This search determined the biaxial strain in the (001) plane at which the volume per atom of MgTiO3 (C2/m) equalled 11.51 Å³ within 0.02 Å³, using PBE in VASP. The available settings were limited to 0, +1, +2 and +3 %, and no runs were made at other values.

At 0 %, the starting point, the result was 11.39 Å³. It was known that stretching a crystal usually gives it more volume. As the value was too low, +1 % was chosen next, and it gave 11.51 Å³. The target of 11.51 Å³ was thereby met within the tolerance, and the search ended after two runs.